Which share of Fe replaced by Ta gives Fe (bcc) a density of states near the Fermi level of 0.919 states/eV per atom? The tolerance is 0.010 states/eV per atom. Runs with PBEsol in VASP settle this. Only the settings 0, 3.12, 6.25 and 12.5 % are available for runs.

The search starts at 0 %. The value there is 0.940 states/eV per atom. The opening run used the extreme setting at one end. Its value lay above the target. The remaining candidates all lie on one side of it. Of these, 6.25 % comes next. It yields 0.833 states/eV per atom.

The target falls between the runs at 0 % and 6.25 %. The next run is placed at 3.12 %. The result is 0.891 states/eV per atom. Between 0 % and 3.12 % there is no further setting. Their results enclose the target of 0.919 states/eV per atom. Each misses the tolerance. The best available result is 0.940 states/eV per atom, from 0 %. Interpolating linearly gives about 1.3 % for the target.